We want the biaxial strain in the (001) plane at which AgHgAsS3 (Cc) has a volume per atom of 22.502 Å³, give or take 0.040 Å³. To find it we run PET-MAD-S 1.6 calculations with UPET. What we have to work with is a fixed set of settings, namely -4.5, -3, -1.5 and 0 %.

Our opening run at 0 % yields 22.798 Å³.

What we have so far is too high. Physics helps here: stretching a crystal usually gives it more volume. Following that, the next setting is -3 %, and it gives 22.195 Å³.

A straight line through the last two runs reaches the target at about -1.5 %. The nearest setting we can use is -1.5 %, and it gives 22.504 Å³.

So we have hit the target of 22.502 Å³ within the tolerance, and it took three runs in total.